The question is which of 12 films with (11-20) faces that contain nitrogen has an ionisation energy of 5.991 eV, within 0.100 eV. I calculate the ionisation energy with r2SCAN in VASP 6.6.1, one candidate at a time. The crystal structures were relaxed beforehand with PBEsol. From earlier calculations I already have the band gap of every candidate. They are listed here.

```
candidate            crystal structure                    film  band gap (eV)
ScGaN2(11-20)                      R3m                   9.9 Å           2.04
In2AsN(11-20)                      R3m                   3.9 Å           1.62
Ga2PN(11-20)                      P3m1                   5.3 Å           1.35
Al2PN(11-20)                      P3m1                   3.5 Å           2.98
B3PN2(11-20)                      P3m1                   6.9 Å           0.54
YScN2(11-20)                         –  8 Å, Sc at the surface           1.48
AlN(11-20)                    wurtzite                   9.3 Å           3.57
Sc2Al5Ga3N10(11-20)                  –  8 Å, Sc at the surface           2.73
BN(11-20)                     wurtzite                   8.9 Å           4.41
Ca2N(11-20)                       R-3m                   7.1 Å           0.15
InAlN2(11-20)                        –  7 Å, Al at the surface           1.55
AlInSbN(11-20)                    P3m1                   3.9 Å           1.87
```

I picked the candidate using earlier results for films with (11-20) faces that contain nitrogen, where the ionisation energy is mostly higher when the band gap is larger. The first calculation, for In2AsN(11-20), gives an ionisation energy of 5.443 eV. That is too low, so the next candidate should have a larger band gap. I chose ScGaN2(11-20), whose band gap is 2.04 eV. It gives 4.364 eV. The result for ScGaN2(11-20) moved away from the target, against the rule of thumb, so band gap is not the only factor. I continue the search. Since the result is below the target, I picked a crystal with a larger band gap: AlN(11-20), at 3.57 eV. It gives 6.085 eV. That matches the target of 5.991 eV, and the search ends after three runs.